# Search for a given shear modulus among crystals that contain bromine

Among 9 crystals that contain bromine, one with a shear modulus of 7.77 GPa, within 0.70 GPa, was sought. Candidates were calculated one after another with MACE-MPA-0, using MACE 0.3.16.

The mean nearest-neighbour distance of each candidate, known from earlier calculations, was as follows.

| candidate | structure | mean nearest-neighbour distance (Å) |
|---|---|---|
| InSb2BrO4 | P4/mmm | 2.344 |
| Ca2SnPBr3 | P4/mmm | 2.929 |
| CsSnBr3 | cubic perovskite | 3.186 |
| CsGeBr3 | cubic perovskite | 3.049 |
| Y2PBrCl2 | Pmmm | 2.757 |
| ScNbBr2N2 | P-6m2 | 2.198 |
| CaMgSnPBr3 | Pmmm | 2.875 |
| CuBr | zinc blende | 2.488 |
| CsPbBr3 | cubic perovskite | 3.255 |

The search was guided by a trend seen earlier for crystals that contain bromine: where the mean nearest-neighbour distance was larger, the shear modulus was mostly lower.

1. The calculation for CsSnBr3, the starting candidate, gave 9.33 GPa.
2. To bring the value down, CsPbBr3 was calculated next, its mean nearest-neighbour distance being 3.255 Å and thus larger. The result was 7.96 GPa.

With this result the crystal sought was found, and no further candidates were calculated.